Among 11 films with (001) faces, one with an electron affinity of 4.331 eV to within 0.080 eV is sought. Each candidate in turn is calculated with PBE in GPAW. The crystal structures had been relaxed beforehand with PBEsol. The table below lists the band gap of each candidate, taken from calculations made earlier.

```
candidate	crystal structure	film	band gap (eV)
SnF2(001)	P4_12_12	10.2 Å	2.89
PbTe(001)	rock salt	16.1 Å	0.78
PbSe(001)	rock salt	15.2 Å	0.66
MgGeO3(001)	C2/c	5.1 Å	2.86
Si(001)	C2/m	7.9 Å, H-capped	1.15
Zn3W3Se4O8(001)	–	7 Å, Se at the surface	0.34
RbLiF2(001)	C2/c	11.6 Å	5.14
GeO2(001)	P4_12_12	9.0 Å	2.25
BaLaHfBiO6(001)	–	9 Å, Bi at the surface	2.81
TiO2(001)	Pbcn	12.2 Å	2.49
NaSi2(001)	P4_132	6.4 Å	0.21
```

Since earlier results for films with (001) faces mostly pair a larger band gap with a smaller electron affinity, the candidates are chosen accordingly.

MgGeO3(001) is taken first, with a result of 3.503 eV. The value falls short of the target, so the search moves to a smaller band gap, taking GeO2(001) (2.25 eV). Its result is 5.814 eV. A straight line through the last two results puts the target at a band gap of about 2.64 eV. Among the crystals left, TiO2(001) comes nearest, with 2.49 eV, and it gives 4.380 eV. The value matches 4.331 eV within the tolerance, so this is the crystal sought.